Screening crystals of space group P4_2/mmc by formation energy

Among 11 crystals of space group P4_2/mmc, we look for one with a formation energy of −0.26 eV/atom, to within 0.04 eV/atom. Candidates are calculated one after another with PBEsol in the unnamed plane-wave code. Earlier calculations give the volume per atom of each candidate:

\begin{tabular}{lr}
\hline
candidate & volume per atom (Å³) \\
\hline
LiPbN & 16.564 \\
KPbAs & 34.517 \\
NaPbAs & 30.105 \\
LiCuS & 13.901 \\
AlWMo2 & 14.989 \\
PtSe & 21.297 \\
LiPbAs & 27.211 \\
LiAg2Sn & 17.773 \\
AgSnAs & 25.449 \\
CuO & 10.666 \\
BaSrZrTiO6 & 13.185 \\
\hline
\end{tabular}

Earlier results hold a useful trend for crystals of space group P4_2/mmc. Their formation energies mostly rise with their volumes per atom, so a larger volume per atom points to a higher formation energy, and this guides the choice.

1. Starting with AgSnAs, the formation energy comes out as 0.24 eV/atom.
2. The result is too high. With a smaller volume per atom of 21.297 Å³, PtSe is next and gives −0.26 eV/atom.

This crystal is the one sought, and the search ends.